The question addressed by these MACE-MPA-0 calculations in MACE 0.3.16 is at which share of Sn replaced by Pb the transverse speed of sound of Si4Ge3Sn4C5 (Pm) equals 1.85 km/s, within a tolerance of 0.03 km/s. Runs can be performed at 25, 50, 75 and 100 %, and at no settings in between.

The search begins at 50 %, with a result of 2.19 km/s. The first value lies above the target, but with only one point the direction is unclear. A second run at 75 % gives 2.04 km/s.

The last step brought the value closer but not far enough, so 100 % is tried next, with a result of 1.86 km/s. Since this falls within the tolerance, the search is finished.